Among 12 crystals that contain zinc, we want one with an effective hole mass of 0.15 mₑ, accepting a deviation of up to 0.02 mₑ. The candidates are run one by one with LDA in VASP 6.6.1. Previous calculations supply the band gap of each candidate. They are summarised in the following table.

| candidate | band gap (eV) |
|---|---|
| Zn6Te3SeS2 (Cm) | 1.0 |
| NaLiZn3Te4 (F-43m) | 1.2 |
| Mg4ZnO5 (Immm) | 3.5 |
| MgZnCdHgTe4 (I-4) | 0.7 |
| Na2Zn3Te4 (P-43m) | 1.0 |
| Mg3Zn3P4 (P-43m) | 0.7 |
| Zn3Te2Se (P3m1) | 0.6 |
| MgZn2Se3 (P3m1) | 1.5 |
| ZnS (P6_3mc) | 2.2 |
| Mg3Zn5Te2Se6 (P1) | 1.2 |
| MgZn2CdO4 (P3m1) | 0.6 |
| ZnGa2Se2S2 (Cmm2) | 1.3 |

We let earlier results guide the search. For crystals that contain zinc, those with a larger band gap have mostly shown a larger effective hole mass.

A first run for ZnS yields 0.39 mₑ. Since the value is too high, we picked MgZn2Se3, which has a smaller band gap of 1.5 eV. The result is 0.27 mₑ. The result is above the target, which points to a crystal with a smaller band gap. Next is ZnGa2Se2S2 (1.3 eV), giving 0.54 mₑ. The result for ZnGa2Se2S2 moved away from the target, against the rule of thumb, so the band gap is not all that counts. Since the value is too high, we picked MgZnCdHgTe4, which has a smaller band gap of 0.7 eV. The result is 0.16 mₑ. That matches the target of 0.15 mₑ within the tolerance, and the search ends after four runs.